The task here is to find the biaxial strain in the (0001) plane at which the density of CdZnS2 (P3m1) comes to 4.320 g/cm³, within 0.004 g/cm³. We answer it by calculation with PET-OMat-S in UPET 0.3.1. Calculations are available only at the following settings: -0.5, 0, +0.5 and +1 %.

At 0 %, the starting point, the result is 4.348 g/cm³.

The value so far is too high. Since stretching a crystal usually lowers its density, the next setting lies on the side that corrects this, and it is +0.5 %. It gives 4.319 g/cm³. The target of 4.320 g/cm³ is thus met within the tolerance, and the search ends.